# Looking for the biaxial strain in the (001) plane that gives InCuSe2 (I-42d) the wanted in-plane stress

We want the in-plane stress of InCuSe2 (I-42d) at 0.9 GPa, within 0.1 GPa, and need the biaxial strain in the (001) plane that gets us there. Method: r2SCAN, program: the unnamed code. The available settings are limited to -1.5, -0.75, +0.75 and +1.5 %, and the answer must be sought among these.

Run 1 at -0.75 % gives -0.5 GPa.

+0.75 % is the next setting to try, since the current value is too low and more stretching needs more tensile stress. It comes out at 0.5 GPa.

Going by a linear estimate, about +1.35 %. The nearest setting is +1.5 %, giving 0.9 GPa.

Close enough to 0.9 GPa, so we're done.